The question is which of 10 crystals of two elements has a density of states near the Fermi level of 0.32 states/eV per atom, within 0.02 states/eV per atom. The density of states near the Fermi level is calculated for one candidate at a time with PBEsol in VASP. The candidates and their volumes per atom, as obtained in earlier calculations, are as follows:

| candidate | structure | volume per atom (Å³) |
|---|---|---|
| Co2P | antifluorite | 11.0 |
| ReMo3 | P4/mmm | 15.2 |
| CaGe2 | P6_3mc | 23.0 |
| Cr2B | I4/mcm | 9.1 |
| LiPt8 | I4/mmm | 14.6 |
| Cr3Mo | Cmmm | 12.3 |
| InAu2 | I4/mmm | 18.7 |
| In4Cu | C2/m | 22.4 |
| W4N3 | I4/mmm | 11.0 |
| LuAu2 | I4/mmm | 19.3 |

In earlier results for crystals of two elements, those with a larger volume per atom have mostly had a lower density of states near the Fermi level, and this guides the choice here.

The first candidate is CaGe2, and its density of states near the Fermi level comes out at 0.12 states/eV per atom. The result is too low, so a crystal whose volume per atom is smaller comes next. That is InAu2 (18.7 Å³), which gives 0.32 states/eV per atom. That matches the target of 0.32 states/eV per atom, and the search ends after two runs.